## Determination of the strain along [010] under uniaxial stress at which WMoSe3S (Pm) attains a prescribed transverse strain

This problem asks for the strain along [010] under uniaxial stress that brings the transverse strain of WMoSe3S (Pm) to 0.35 %, within 0.03 %. Each run is a MACE-MPA-0+D3(BJ) calculation in MACE. Calculations can be carried out only at the following settings: -1.6, -0.8, +0.8 and +1.6 %.

A first run is made at +1.6 %. It gives -0.32 %. With the value too low, the choice of the next setting follows from physics: a crystal that is stretched in one direction usually shrinks across it. The run at -0.8 % gives 0.18 %. The straight line through the two most recent results meets the target at roughly -1.62 %. At -1.6 %, the nearest setting available, the result is 0.35 %. This is within the tolerance, and the search ends here.

For reference, all runs are collected in the following table in the sequence in which they were made.

| strain (%) | transverse strain (%) |
|---|---|
| 1.6 | -0.32 |
| -0.8 | 0.18 |
| -1.6 | 0.35 |